The minimum direct gap of crystals of four elements: selecting a candidate with a desired value

Among 10 crystals of four elements, a crystal is sought with a minimum direct gap of 1.16 eV, within a tolerance of 0.07 eV. The minimum direct gap of each candidate is calculated in turn with WC, using SIESTA 5.4.2.

For each candidate, the formation energy has been determined in earlier calculations. These values are collected below.

| candidate | formation energy (eV/atom) |
|---|---|
| Ba2HfPbO6 (P4/mmm) | −2.702 |
| ZnCdTeSe (R3m) | −0.428 |
| Sr2ZrSnO6 (P4/mmm) | −2.964 |
| Be3HgSeS3 (P3m1) | −0.697 |
| InCdS2Cl (P2/m) | −0.635 |
| ScTaPb2O6 (Fm-3m) | −2.599 |
| NaHf2BiO6 (P4/mmm) | −2.726 |
| HfSi2GeO8 (I-4m2) | −2.621 |
| Hf2GeSnO8 (Cmm2) | −2.655 |
| Ba2LaTaO6 (C2/m) | −3.279 |

For crystals of four elements, earlier results suggest that a higher formation energy usually accompanies a smaller minimum direct gap, and the candidates are chosen with this in mind.

InCdS2Cl is calculated first and gives 0.84 eV. The result lies below the target. A candidate with a lower formation energy is therefore selected, namely Be3HgSeS3, at −0.697 eV/atom, and its calculation yields 1.20 eV. This crystal is therefore the one sought, and the search ends.